Which of the crystals that contain tantalum has the wanted transverse speed of sound?

We looked for a crystal among 11 crystals that contain tantalum whose transverse speed of sound is 3.07 km/s, with a tolerance of 0.06 km/s. Each candidate was calculated in turn with PET-OMAD-S in UPET. We start from the volumes per atom of the candidates, which were calculated before:

| candidate | volume per atom (Å³) |
|---|---|
| Ta2NbN3 (P-6m2) | 10.6 |
| TiTaCN (P3m1) | 10.5 |
| TaNb2V3N6 (Amm2) | 9.4 |
| Ta2Nb3WC6 (C2/m) | 10.9 |
| TiTa (Cmmm) | 17.0 |
| HfTaC2 (Cm) | 11.5 |
| Ta2MoN3 (P-6m2) | 10.4 |
| TaNbN2 (Pc) | 10.7 |
| YTaO4 (P2/c) | 12.1 |
| ZrTa6C7 (Immm) | 11.1 |
| YTaB4 (Pmmm) | 10.2 |

Among crystals that contain tantalum, earlier results show that a lower transverse speed of sound is mostly found where the volume per atom is larger. This guided our choice.

First we calculated TiTa: 1.20 km/s.

The result is too low. YTaO4, with a volume per atom of 12.1 Å³, is a candidate with a smaller volume per atom, and it gives 3.05 km/s.

So this is the crystal we were looking for.